The search covers 11 crystals that contain mercury, looking for a maximum zone-centre phonon frequency without LO shift of 146 cm⁻¹ give or take 10 cm⁻¹. Each candidate is calculated in turn, with SevenNet-l3i5 in SevenNet 0.13.0. Earlier calculations give the volume per atom of each candidate, as listed below.

| candidate | structure | volume per atom (Å³) |
|---|---|---|
| AuHgPb8 | C222 | 30.59 |
| Hg4SeS3 | C2/m | 22.45 |
| CaMg2HgTe4 | R3m | 29.17 |
| MgHgS2 | P-4m2 | 25.05 |
| Hg3PbTe2Se2 | Pm | 36.26 |
| ZnHgPb6S8 | P2/m | 27.36 |
| CdHg4S5 | Imm2 | 26.96 |
| HgZnTe2 | P3m1 | 33.15 |
| Hg7SeS6 | R3m | 27.61 |
| MgHg2SeS2 | P3m1 | 27.00 |
| Al2CuHgO4 | P-6m2 | 11.62 |

For crystals that contain mercury, earlier results link a larger volume per atom with a lower maximum zone-centre phonon frequency without LO shift in most cases. That trend steers the choice of candidate.

For MgHg2SeS2, the first candidate, the maximum zone-centre phonon frequency without LO shift is 287 cm⁻¹.

Too high. The next candidate should have a larger volume per atom, so HgZnTe2 (33.15 Å³) is tried. It gives 149 cm⁻¹.

This is the crystal that was looked for, so the search ends here.